Which of 11 crystals that contain indium has a longitudinal speed of sound of 4.322 km/s, within 0.100 km/s? The longitudinal speed of sound is calculated with PET-OMat-S in UPET for one candidate at a time.

Below, each candidate is listed with its mean atomic mass, which is already known.

```
candidate,structure,mean atomic mass (u)
In2Cu,antifluorite,97.73
AlGa3InAs5,R3m,72.56
ScAl2InN4,P4/mmm,33.72
In8Sb3As5,Pmm2,103.65
In6PN5,Cm,65.83
InB2AsP2,P3m1,45.55
GaIn4Sb3As2,Cm,104.41
AlIn6As5N2,Cm,79.89
InB3P4,P-4m2,33.89
In3Ni2Cu,Cmmm,87.57
In4BSb5,Cm,107.89
```

Previous results for crystals that contain indium show mean atomic mass and longitudinal speed of sound mostly moving in opposite directions, those with a higher mean atomic mass having a lower longitudinal speed of sound. This guides the selection.

1. The search starts with GaIn4Sb3As2, which gives 3.661 km/s.
2. This is too low, so a crystal with a lower mean atomic mass comes next: In2Cu, with a mean atomic mass of 97.73 u. It gives 3.354 km/s.
3. Contrary to the rule of thumb, the result for In2Cu moved away from the target. The mean atomic mass does not settle the matter, so further candidates follow. To raise the value, a crystal with a lower mean atomic mass is needed. AlIn6As5N2, with 79.89 u, gives 4.279 km/s.

This crystal meets the target, and the search ends after three runs.